Finding a target effective hole mass in crystals that contain nitrogen

Which of 14 crystals that contain nitrogen has an effective hole mass of 1.41 mₑ, within 0.09 mₑ? We calculate the effective hole mass one candidate at a time with mBJ in VASP 6.6.1. The structures were relaxed beforehand with PBE.

The table lists the minimum direct gap of each candidate from earlier calculations.

```
candidate   structure  minimum direct gap (eV)
Al2GaIn2N5         Cm                      2.0
GaInBN3          P3m1                      1.6
BN           wurtzite                      9.6
YGa2BN4            Pm                      3.1
YIn2N3           Immm                      1.5
ZnSiN2         Pna2_1                      4.6
Al5GaN6          P31m                      4.8
Al6P5N           C222                      2.0
GaIn4N5           R3m                      0.7
TaNbN2           Imm2                      0.9
TiSiN2O            Cc                      3.0
SiGe3Sn4N8         P1                      2.1
YScN2            C2/m                      1.3
HfSiN2O            Cm                      4.6
```

Earlier results show a trend for crystals that contain nitrogen. A larger minimum direct gap usually comes with a larger effective hole mass. We choose candidates with this in mind.

For GaInBN3, the first candidate, the effective hole mass is 0.58 mₑ.

Below target. ZnSiN2 has a larger minimum direct gap, 4.6 eV, and gives 1.39 mₑ.

This is the crystal we wanted. We stop here.